### Uniaxial stress of Cu (hcp) as a function of strain along [0001] under uniaxial stress

For Cu (hcp), which strain along [0001] under uniaxial stress gives a uniaxial stress of 1.7 GPa, within 0.4 GPa? Each run is a PBEsol calculation in VASP. The calculations can be done at -1.6, -0.8, +0.8 and +1.6 % and at no other setting.

First run: −1.6 %, giving −3.9 GPa. Because more stretching needs more tensile stress and the current value is too low, the next setting to try is +0.8 %. This yields 1.9 GPa. The target was 1.7 GPa. This result is within the tolerance, so the search ends.